Task: find the strain along [001] under uniaxial stress at which the volume per atom of SrRuO3 (I4/mcm) reaches 12.24 Å³, within 0.01 Å³. Calculations with r2SCAN in VASP 6.6.1 answer this. The answer must come from runs at -1, -0.5, 0, +0.5 and +1 %, since these are the only settings that can be computed.

At 0 %, the result is 12.19 Å³. The current value is too low, and stretching a crystal usually gives it more volume. The search therefore moves to +1 %. The result there is 12.24 Å³. This is close enough to 12.24 Å³. The search is complete.